The target is a band gap of 5.165 eV with a tolerance of 0.200 eV, among 16 films with (001) faces. Calculations use r2SCAN+D3(BJ)-ATM in the unnamed code, one candidate at a time. The mean nearest-neighbour distance of every candidate is known from earlier calculations and listed below.

<table>
<tr><th>candidate</th><th>crystal structure</th><th>film</th><th>mean nearest-neighbour distance (Å)</th></tr>
<tr><td>Cs2O(001)</td><td>Pnnm</td><td>10.5 Å</td><td>2.8193</td></tr>
<tr><td>HfN(001)</td><td>rock salt</td><td>9.1 Å</td><td>2.1756</td></tr>
<tr><td>Li2TiF6(001)</td><td>P4_2/mnm</td><td>18.1 Å</td><td>1.8879</td></tr>
<tr><td>Mg4Zn3O7(001)</td><td>C2/m</td><td>13.4 Å</td><td>2.0409</td></tr>
<tr><td>TaAlO4(001)</td><td>C2/m</td><td>12.3 Å</td><td>1.8589</td></tr>
<tr><td>YSc2N3(001)</td><td>Cmcm</td><td>11.7 Å</td><td>2.2119</td></tr>
<tr><td>ScVO4(001)</td><td>I4_1/a</td><td>10.6 Å</td><td>1.7843</td></tr>
<tr><td>NbGaO4(001)</td><td>P2/c</td><td>7.4 Å</td><td>1.8873</td></tr>
<tr><td>Mg4VO5(001)</td><td>I4/m</td><td>6.4 Å</td><td>2.0836</td></tr>
<tr><td>SiO2(001)</td><td>P4_2/mnm</td><td>5.4 Å</td><td>1.6643</td></tr>
<tr><td>ThGeO4(001)</td><td>I4_1/a</td><td>14.3 Å</td><td>1.8636</td></tr>
<tr><td>SiGeN2O(001)</td><td>P2_1</td><td>19.2 Å</td><td>1.6904</td></tr>
<tr><td>ScN(001)</td><td>rock salt</td><td>15.8 Å</td><td>2.2087</td></tr>
<tr><td>LaScO3(001)</td><td>Pnma</td><td>11.3 Å</td><td>2.1226</td></tr>
<tr><td>RuSi(001)</td><td>P2_13</td><td>21.3 Å</td><td>2.3805</td></tr>
<tr><td>Zr5Si5S4O16(001)</td><td>–</td><td>13 Å, S at the surface</td><td>1.7907</td></tr>
</table>

Earlier results for films with (001) faces show that those with a larger mean nearest-neighbour distance mostly have a smaller band gap. This guides the choice.

For Mg4VO5(001), the first candidate, the calculated band gap is 0.374 eV.

The result lies below the target. A crystal with a smaller mean nearest-neighbour distance comes next, SiO2(001) (1.6643 Å), and gives 5.197 eV.

This crystal is the match, and the search concludes.